Search among titanium vacancies for a given defect formation energy

One candidate at a time, the defect formation energy of 15 titanium vacancies is calculated with PBEsol in the unnamed plane-wave code until one lies within 0.1 eV of 14.1 eV. The table below lists the outward shift of the neighbours for each candidate, taken from earlier calculations.

```
candidate    crystal structure                                                                                defect  mean outward shift of neighbours (Å)
Ti3CN2                    C2/m                                            Ti vacancy (site 1 of 4), cell of 35 atoms                                  0.08
Hf2Ti3CN4                 R-3m                                            Ti vacancy (site 2 of 2), cell of 39 atoms                                  0.08
TiTaSi2                  P-6m2                                                          Ti vacancy, cell of 35 atoms                                 -0.06
HfTi4N4                   I4/m                                                          Ti vacancy, cell of 35 atoms                                  0.05
TiTaW                     Imma                                                          Ti vacancy, cell of 35 atoms                                 -0.20
TiTaCN                     R3m                                                          Ti vacancy, cell of 27 atoms                                  0.06
Ti3WSi8                   Amm2                                            Ti vacancy (site 2 of 2), cell of 35 atoms                                 -0.10
ZrTi2Ga4                I4/mmm                                                          Ti vacancy, cell of 27 atoms                                 -0.07
ZrTi3Si4                    Pm                                            Ti vacancy (site 3 of 3), cell of 31 atoms                                 -0.05
Ti4HgPbC2                P-6m2                                            Ti vacancy (site 1 of 2), cell of 31 atoms                                  0.09
ZrHf3Ti4Si8                 Pm                                            Ti vacancy (site 1 of 4), cell of 31 atoms                                 -0.07
HfTiSe4                     Pc                                                          Ti vacancy, cell of 23 atoms                                  0.09
Ti10Si3Ge3               P-62m                                            Ti vacancy (5-fold site), cell of 31 atoms                                 -0.04
Ti2SiGeO8                 Immm                                                          Ti vacancy, cell of 35 atoms                                  0.10
Ti2Pt2SiGe               P-4m2  Ti vacancy (site 1 of 2), −0.75% biaxial strain in the (001) plane, cell of 47 atoms                                 -0.08
```

For titanium vacancies, earlier results point to a link: a larger outward shift of the neighbours usually comes with a higher defect formation energy. The search uses this as a guide. For the Ti vacancy in HfTiSe4, the first candidate, the defect formation energy comes out as 4.6 eV. The value lies below the target, so the search turns to a larger outward shift of the neighbours and takes the Ti vacancy in Ti2SiGeO8, at 0.10 Å. This gives 14.1 eV. Thus the crystal being looked for is found after two runs.